Screening crystals that contain chlorine for a target maximum zone-centre phonon frequency without LO shift

Which of the 9 crystals that contain chlorine has a maximum zone-centre phonon frequency without LO shift of 125.6 cm⁻¹, to within 10.0 cm⁻¹? The maximum zone-centre phonon frequency without LO shift is calculated for one candidate at a time with PET-MAD-S 1.6 in UPET. Each candidate's mean nearest-neighbour distance has already been calculated. The values are summarised in the table below.

| candidate | structure | mean nearest-neighbour distance (Å) |
|---|---|---|
| LiCl | rock salt | 2.5601 |
| ScCu2N2Cl | P-6m2 | 2.0873 |
| RbCl | rock salt | 3.3066 |
| LaCuSbCl | R3m | 2.4633 |
| Cs2Rb2BrCl3 | P4mm | 3.5031 |
| Hf2SeSCl4 | P4/mmm | 2.4844 |
| Ag5Cl4F | I4/mmm | 2.5297 |
| K2SnPbCl6 | P4/mmm | 3.0010 |
| Cs2CdSnBr2Cl4 | I4/mmm | 2.9103 |

Among crystals that contain chlorine, a larger mean nearest-neighbour distance has mostly gone with a lower maximum zone-centre phonon frequency without LO shift in earlier results. The search uses this to decide which candidate to try. The first candidate is ScCu2N2Cl, with a calculated maximum zone-centre phonon frequency without LO shift of 410.1 cm⁻¹. The result lies above the target. We therefore move to a larger mean nearest-neighbour distance and try RbCl (3.3066 Å), which gives 118.8 cm⁻¹. This is the crystal the search was looking for, so it ends here.